The goal is the biaxial strain in the (001) plane at which BaAl4 (I4/mmm) has a volume per atom of 24.7 Å³, to within 0.1 Å³. Runs use r2SCAN+D3(BJ) in GPAW. The calculations can be run at 0, +1.5, +3 and +4.5 % and at no other settings.

Starting at 0 %, the result is 23.3 Å³. The current result is too low, and stretching a crystal usually gives it more volume. The search therefore moves to +3 % and obtains 24.3 Å³. A linear estimate from the last two points puts the target near +4.2 %. We run at +4.5 %, the closest setting, and get 24.7 Å³. That is close enough to the target of 24.7 Å³, and no further runs are needed.